The target is a lattice parameter a of 3.906 Å for SiGe (P-6m2), with an accepted deviation of 0.001 Å. The required pressure is found from a series of Tersoff calculations in LAMMPS. Runs are possible at the following settings only: 0, 0.5, 1, 1.5 and 2 GPa.

Starting at 0 GPa, the first result is 3.921 Å. The next setting is 1 GPa, since the value so far is too high and pressure usually shortens the lattice parameters. The run with 1 GPa returns 3.906 Å. This result is accepted as within the tolerance, and the search is concluded.